The lattice parameter a of BN (P-6m2) depends on the pressure. The setting at which it reaches 2.499 Å, within 0.001 Å, is located here by calculations with rev-vdW-DF2 in Quantum ESPRESSO. Only the settings 0, 1.5, 3 and 6 GPa are accessible to calculation.

The search begins at 0 GPa, where the value obtained is 2.512 Å. At this stage the result is too high. It is known that pressure usually shortens the lattice parameters, and the search therefore moves to 1.5 GPa, where the value is 2.509 Å. Drawing a straight line through the two most recent results, one expects the target at roughly 6.5 GPa. At 6 GPa, the nearest setting to this, the value is 2.500 Å. The deviation from the target is within the tolerance, and the search ends here.

The following table gives all runs in the order in which they were made.

```
pressure (GPa)  a (Å)
0               2.512
1.5             2.509
6               2.500
```